# Effective electron mass of Al3Ga5Se8 (P3m1) as a function of biaxial strain in the (0001) plane

This search looks for the biaxial strain in the (0001) plane that gives Al3Ga5Se8 (P3m1) an effective electron mass of 0.111 mₑ, with a tolerance of 0.006 mₑ. All runs use PBE+D3(BJ) in GPAW 26.7.0. Runs are available only at 0, +1, +2 and +3 %.

A first calculation at 0 % yields 0.488 mₑ.

With the extreme setting, the first result was too high. The search therefore continued on the one remaining side with +1 %, which gave 0.477 mₑ.

Still short of the target after a step in the right direction, the search moves on to +3 %: 0.109 mₑ.

This lies within the tolerance of the target, so the search ends.